Calculations with MACE-MPA-0 in MACE are used to find, among 9 crystals of three elements, a crystal whose volume per atom equals 14.02 Å³ to within 0.20 Å³. Only one candidate is calculated at a time. Known values of the mean atomic mass are collected for every candidate in the table below.

```
candidate	structure	mean atomic mass (u)
B3PN2	Cmc2_1	15.2
W2Si3C5	P3m1	51.2
NiPdGe	P4/nmm	79.2
TiNbO4	Pc	34.1
Sc3In2N5	I4/mmm	43.5
Y2Al3N5	I4/mmm	32.9
ScIn3O6	R-3	48.5
NbRuSb	half-Heusler	105.2
Lu2SO2	P-3m1	82.8
```

Earlier results for crystals of three elements show that those with a higher mean atomic mass mostly have a larger volume per atom. This was used to guide the choice of candidates.

The first candidate is TiNbO4, for which a volume per atom of 10.32 Å³ is obtained.

This result is too low, so a crystal with a higher mean atomic mass is taken next: NiPdGe, with a mean atomic mass of 79.2 u. It gives 13.97 Å³.

As this value lies within the tolerance of the target, the search among the crystals was concluded with this candidate.